It is to be determined at which biaxial strain in the (0001) plane a density of 5.765 g/cm³ ± 0.020 g/cm³ is obtained for In6As5N (P31m). LDA calculations are run in CP2K for this. No settings other than -2.4, -1.2, 0, +1.2 and +2.4 % are accessible for the runs.

The first run is made at -1.2 %, and 6.055 g/cm³ is obtained.

It is known that stretching a crystal usually lowers its density. With the current value too high, the search was therefore moved to +1.2 %, which gave 5.855 g/cm³.

A straight line through the last two runs reaches the target at about +2.3 %. The nearest available setting, +2.4 %, gives 5.759 g/cm³.

The target of 5.765 g/cm³ is reached within the tolerance. No further settings were tried.